The question is which of 11 crystals of three elements has a maximum zone-centre phonon frequency without LO shift of 661.60 cm⁻¹, within 20.00 cm⁻¹. We calculate the maximum zone-centre phonon frequency without LO shift with PET-OMat-S+D3(BJ) in UPET, one candidate at a time. From earlier calculations, we already know the bulk modulus of each candidate:

| candidate | structure | bulk modulus (GPa) |
|---|---|---|
| Sn4Se3S5 | Cm | 35 |
| Hg2SeS | P3m1 | 51 |
| Mg3TeSe2 | I-4m2 | 45 |
| AlGa5Sb6 | Cm | 49 |
| Al7Sb3As4 | R3m | 63 |
| InSbS | C2/m | 21 |
| TiSiC2 | R3m | 181 |
| Sn3Se5S | P31m | 39 |
| ScInN2 | P-4m2 | 132 |
| Sb2Te2S | R3m | 17 |
| LaScO3 | P-6m2 | 111 |

We can lean on what is known for crystals of three elements. There, those with a higher bulk modulus have mostly shown a higher maximum zone-centre phonon frequency without LO shift, and this guides the choice.

So we try Mg3TeSe2 first, and the maximum zone-centre phonon frequency without LO shift is 313.30 cm⁻¹. Too low. We go to a higher bulk modulus and take LaScO3, whose bulk modulus is 111 GPa. That gives 655.06 cm⁻¹. That meets the target of 661.60 cm⁻¹ within the tolerance, so this crystal is the answer. The search took two runs.